The aim is to find the biaxial strain in the (10-10) plane at which YB2 (P6/mmm) has a volume per atom of 11.54 Å³, to within 0.03 Å³. I use PBEsol in the unnamed code. Available settings: -1.5, -0.75, 0, +0.75 and +1.5 %. Calculations at other settings are not possible.

I start at +0.75 % and obtain 11.97 Å³. The value so far is too high. Since stretching a crystal usually gives it more volume, I moved to -0.75 %, which gives 11.68 Å³. The linear estimate from the last two runs is about -1.47 %. I run the closest setting, -1.5 %, and get 11.54 Å³. The search ends at -1.5 %, which gives 11.54 Å³, within the tolerance. It took three runs.